The aim is to find the share of As replaced by Sb at which AlInAsP (P3m1) has a mean nearest-neighbour distance of 2.50 Å (within 0.01 Å), using PBE calculations carried out with the unnamed code. Only the settings 0, 33.3, 66.7 and 100 % were accessible in the calculations.

Starting at 66.7 %, the calculation yields 2.55 Å.

A second run at 33.3 % is needed, since the first value lies above the target and says nothing about the direction. It returns 2.53 Å.

Still short of the target, the search continues further on at 0 %, where the result is 2.50 Å.

Since this is within the tolerance, no further runs are needed, and the search is complete after three runs.